Question: at which strain along [0001] under uniaxial stress does the density of TaGe2 (P6_222) come to 11.19 g/cm³, within 0.02 g/cm³? I answer it with PBEsol calculations in GPAW. My choice is limited to -1.5, 0, +1.5 and +3 %.

At 0 % the result is 11.39 g/cm³.

So far the result is too high. I know that stretching a crystal usually lowers its density. That points to +3 %, and there I got 11.18 g/cm³.

That meets the target of 11.19 g/cm³, and I end the search.

If interpolated between runs, 11.19 g/cm³ falls at about +2.86 %.